At what strain along [1-100] under uniaxial stress does the volume per atom of SiC (P3m1) come to 10.46 Å³, within 0.01 Å³? Calculations with PBEsol in GPAW 26.7.0 provide the answer. I could run the calculations only at the following settings: -2, -1, 0, +1 and +2 %.

A first run at -1 % resulted in 10.32 Å³.

The last result was too low, and because stretching a crystal usually gives it more volume, the following run used 0 %. It returned 10.39 Å³.

A linear estimate from the last two results puts the target near +1.0 %. I used the closest available setting, +1 %, which gave 10.46 Å³.

The target is met at +1 %, with 10.46 Å³.

I list the runs here in the order in which they were performed.

| strain (%) | volume per atom (Å³) |
|---|---|
| -1 | 10.32 |
| 0 | 10.39 |
| 1 | 10.46 |